### ZrHf2NbN4 (P2/m): the biaxial strain in the (001) plane required for a given strain normal to the plane

The question was at which biaxial strain in the (001) plane the strain normal to the plane of ZrHf2NbN4 (P2/m) reaches -1.0 %, within 0.2 %. It was answered by calculations with PBE in VASP 6.6.1. Calculations are restricted to the settings -2.4, -1.2, +1.2 and +2.4 %, and no others can be run.

A first run was made at +2.4 % and gave -2.1 %. So far the value is too low. The next setting, +1.2 %, was picked on the side indicated by the fact that a crystal that is stretched in a plane usually gets thinner across it, and it gave -1.1 %. This agrees with the target of -1.0 % within the tolerance. In total, two runs were made.